In this example we search 12 crystals that contain carbon for one with an effective electron mass of 0.38 mₑ, within 0.02 mₑ. Each candidate's effective electron mass is calculated in turn with PBEsol in Quantum ESPRESSO 7.5. Before we begin, it helps to look at the band gap of each candidate, known from earlier calculations.

```
candidate  structure  band gap (eV)
Si7GeC8          R3m           1.43
SrAgCO3F       P-6m2           1.79
CdSiCS          P3m1           0.55
Al2CS           P3m1           1.54
ZrSi3C4         Amm2           0.83
TiSi3C4        P-4m2           0.97
ZnSiCS           R3m           0.82
Si6GeC7          R3m           1.43
HfSnC2         P-4m2           0.52
Na2PdC2        P-3m1           0.73
Cs2PdC2        P-3m1           1.64
Zr2CN4         P-3m1           2.01
```

A helpful pattern from earlier results on crystals that contain carbon is that a larger band gap usually comes with a larger effective electron mass. We follow it when choosing. The search starts with ZnSiCS, for which we obtain 0.32 mₑ. We are below the target, so we go to TiSi3C4, whose band gap is larger at 0.97 eV. This gives 0.37 mₑ. This lies within the tolerance, so we have found our crystal after two runs.